Which biaxial strain in the (001) plane gives Mg2Zn2TeSe3 (Fmm2) a minimum direct gap of 2.388 eV? We accept results within 0.002 eV. The calculations use GPAW with HSE06@PBE. The crystal structures were relaxed beforehand with PBE. Only a fixed set of settings can be used. These are -1.5, -0.75, 0, +0.75 and +1.5 %.

Our first calculation is at 0 %. It yields 2.381 eV. The result is too low, and one run cannot tell us which way to move. At +1.5 % we get 2.304 eV.

We moved the wrong way. At -0.75 %, on the other side, we get 2.389 eV. This is close enough to 2.388 eV. The search ends after three runs.